We searched among 14 crystals of space group P4/mmm for one with a maximum atomic spin moment of 1.8 μB, within 0.1 μB, calculating the maximum atomic spin moment with AM05 in VASP for one candidate at a time. The following table gives, for each candidate, the volume per atom known from earlier calculations.

| candidate | volume per atom (Å³) |
|---|---|
| FeNi5PdRe | 11.5 |
| TiNbAl2Co4 | 12.3 |
| Mn2ZnNi | 12.3 |
| MnPd | 14.4 |
| CoNiC2 | 7.6 |
| K2LiFeH6 | 11.4 |
| FePt3 | 14.2 |
| K2FeCuH6 | 10.9 |
| Mn2Pd5Pt | 14.2 |
| CrInCN | 11.1 |
| MnFeNi5Pd | 11.3 |
| FeCoNi5Pd | 11.1 |
| Co2SiGe | 11.2 |
| Fe2Ni5Pt | 11.2 |

Since earlier results for crystals of space group P4/mmm show that a larger maximum atomic spin moment is mostly found where the volume per atom is larger, the search was directed accordingly. For the first candidate, Fe2Ni5Pt, we obtain a maximum atomic spin moment of 2.9 μB. As the value lies above the target, the search continued with K2FeCuH6, which has a smaller volume per atom of 10.9 Å³ and gives 1.8 μB. This candidate is accordingly the crystal in question, which brought the search to an end.